## Screening of crystals that contain tellurium for a given effective electron mass

The goal is a crystal with an effective electron mass of 0.183 mₑ, within 0.040 mₑ. The candidates are 9 crystals that contain tellurium. We compute them one after another with PBEsol in VASP. The following table lists the band gap of every candidate from earlier calculations.

```
candidate         band gap (eV)
Zn4TeSe2S (Cm)             0.78
BaPdTe (I4_1md)            0.34
K2TeOF4 (Cmcm)             4.86
LiAgB2Te4 (I-4)            1.34
La8Te3Se3N4 (Pm)           0.67
ZnCd3Te3S (R3m)            0.60
Ag2TeO3 (C2/m)             0.93
Cd6TeSe5 (R3)              0.48
YTlTe2 (I4/mcm)            0.45
```

Previous results on crystals that contain tellurium indicate that the effective electron mass is mostly larger where the band gap is larger. The search relies on this trend.

The search begins with Ag2TeO3. Its effective electron mass is 1.019 mₑ.

The result is too high. We therefore pick a crystal with a smaller band gap: YTlTe2, at 0.45 eV. It gives 0.246 mₑ.

A linear estimate from the last two results suggests a band gap near 0.41 eV. The closest remaining candidate is BaPdTe, with 0.34 eV. Its result is 0.124 mₑ.

The search ends without a match. The results so far and the search rule place the wanted crystal at a band gap between 0.34 eV and 0.45 eV. No untried candidate has a band gap in that range. The closest result was that of BaPdTe, at 0.124 mₑ.